### Finding the strain along [111] under uniaxial stress that gives AlP (zinc blende) a chosen volume per atom

Using GFN1-xTB in tblite 0.8.0, we vary the strain along [111] under uniaxial stress for AlP (zinc blende) until its volume per atom comes to 21.38 Å³, within 0.02 Å³. Runs are possible only at the following settings: -1, 0, +1 and +2 %.

The search begins with a run at 0 %, which gives 21.50 Å³. Because stretching a crystal usually gives it more volume, a value that is too high calls for -1 % next. This run gives 21.38 Å³. This is within the tolerance, so the search ends here.